At which share of Se replaced by Te does the lattice parameter c of Zn2Cd2SeS3 (P3m1) reach 13.274 Å, within 0.020 Å? This is answered with Stillinger-Weber calculations in LAMMPS. The available settings are limited to 0, 33.3, 66.7 and 100 %.

Starting at 0 %, the calculation gives 13.042 Å.

The first run used the setting at one end of the range, and its value came out too low. That leaves only the settings on one side, so 66.7 % is tried next. It gives 13.220 Å.

By a linear estimate the target lies at about 87 %. The next run is at the nearest available setting, 100 %: 13.326 Å.

The search ends without a match. Settings 66.7 % and 100 % are adjacent and bracket the target of 13.274 Å. Neither result is within tolerance. Closest: 100 %, with 13.326 Å. A straight line between them gives about 84 %.